### A prescribed minimum direct gap for AlN (wurtzite) and the biaxial strain in the (0001) plane required to reach it

It is asked at which biaxial strain in the (0001) plane the minimum direct gap of AlN (wurtzite) reaches 4.275 eV, within 0.020 eV. The question is answered by calculations with PBEsol in VASP. The settings open to calculation are restricted to -0.75, 0, +0.75 and +1.5 %.

The search is begun at 0 %, where 4.112 eV is obtained. The result lies below the target, and one run does not indicate the direction of change. A second run is therefore made at +0.75 %, giving 3.958 eV.

If the last two runs are joined by a straight line, the target is reached at about −0.79 %. The nearest setting that can be used is −0.75 %, where the value is 4.267 eV. With this result the target of 4.275 eV is reached within the tolerance, and the search is ended.